The question is which biaxial strain in the plane normal to [001] brings the shortest interatomic distance of NiSi (Pnma) to 2.254 Å, within 0.001 Å. Calculations with r2SCAN in the unnamed code answer it. The set of possible settings is limited to -1.74, -1.17, 0, +1.07 and +4.33 %.

First setting: 0 %. Result: 2.264 Å. So far the result is too high. Since stretching a crystal usually moves its atoms apart, the next setting is −1.17 %. It gave 2.257 Å. A straight line through the last two results points to roughly −1.67 %. The next run uses −1.74 %, the nearest setting. It yields 2.254 Å. The target is met at −1.74 %, with 2.254 Å. In total, three runs were needed.